# Searching crystals of space group R3m that contain sulfur for a chosen minimum optical phonon frequency

The question was which of 10 crystals of space group R3m that contain sulfur had a minimum optical phonon frequency of 25.0 cm⁻¹, within 2.0 cm⁻¹. We calculated the minimum optical phonon frequency one candidate at a time, with MACE-MPA-0 in MACE 0.3.16. From earlier calculations we already had the volume per atom of each candidate, listed below.

```
candidate,volume per atom (Å³)
GeSnTeS,27.429
CaMgSO,15.931
SrMgSO,17.688
AlAgSeS,24.190
CdSnSeS,24.434
Mg5Te4S,31.973
BaMgSO,20.338
RbLuSO,20.991
SnPbTeS,30.579
SrNb3S6,20.017
```

For crystals of space group R3m that contain sulfur, earlier results suggested that when the volume per atom was larger, the minimum optical phonon frequency was mostly lower. That steered the choice.

1. We started with BaMgSO, which gave 65.3 cm⁻¹.
2. It was too high, so we went for a crystal with a larger volume per atom. That was GeSnTeS, at 27.429 Å³, and it came out at 58.2 cm⁻¹.
3. That was too high, so the next crystal had a larger volume per atom. It was Mg5Te4S, with 31.973 Å³, and it gave 25.7 cm⁻¹.

This was the crystal we wanted, so we stopped there.